Which of 13 crystals of space group Fd-3m has a band gap of 1.3 eV, within 0.2 eV? The band gap is calculated for one candidate at a time with r2SCAN in VASP 6.6.1. Each candidate's mean nearest-neighbour distance is known from earlier calculations. The values are:

```
candidate  mean nearest-neighbour distance (Å)
HfS2                                    2.5427
Hf3N4                                   2.1061
Co                                      2.4161
KTaO3                                   2.1366
LiTaO3                                  2.0966
Ge3N4                                   1.9305
MgCd                                    3.0166
Sn3N4                                   2.1229
Si3Sb4                                  2.6550
Ti2Sb2O7                                2.0314
AgNbO3                                  2.1073
Si3N4                                   1.8028
NbW                                     2.7928
```

Earlier results for crystals of space group Fd-3m show that those with a larger mean nearest-neighbour distance mostly have a smaller band gap. This rule guides the choice of the next candidate.

1. Starting with Sn3N4, we obtain 0.9 eV.
2. Too low. Following the rule of thumb, we pick Ti2Sb2O7, with a smaller mean nearest-neighbour distance of 2.0314 Å. The result is 2.2 eV.
3. From the last two results, a straight line points to a mean nearest-neighbour distance near 2.0947 Å. LiTaO3 is nearest among those left, with 2.0966 Å, and gives 3.2 eV.
4. LiTaO3 gives a result further from the target, although the rule of thumb suggested otherwise. Other factors besides the mean nearest-neighbour distance play a role. The search continues. To lower the result, we choose a larger mean nearest-neighbour distance. The candidate AgNbO3 (2.1073 Å) gives 1.3 eV.

This matches the target of 1.3 eV within the tolerance, so this crystal is the one we are looking for.